We look for the biaxial strain in the (001) plane that brings the density of TiMoN2 (Imm2) to 7.48 g/cm³, to within 0.02 g/cm³, calculating with r2SCAN in VASP. Only the settings -2.4, -1.6, -0.8 and 0 % were available for the calculations.

The first run, at 0 %, gives 7.27 g/cm³. The value so far is too low. Since stretching a crystal usually lowers its density, the next setting should lie on the side that corrects this, so we try -1.6 %, which gives 7.45 g/cm³. Still short of the target after a step in the right direction, we move on to -2.4 % and get 7.54 g/cm³. Between the neighbouring settings -2.4 % and -1.6 %, the result passes from one side of 7.48 g/cm³ to the other, yet neither value is within the tolerance. We therefore keep -1.6 %, which gives 7.45 g/cm³. A straight line through the two results suggests that the target would be met at about -1.87 %.

Below is the full list of runs from this part of the work, in chronological order.

| strain (%) | density (g/cm³) |
|---|---|
| 0 | 7.27 |
| -1.6 | 7.45 |
| -2.4 | 7.54 |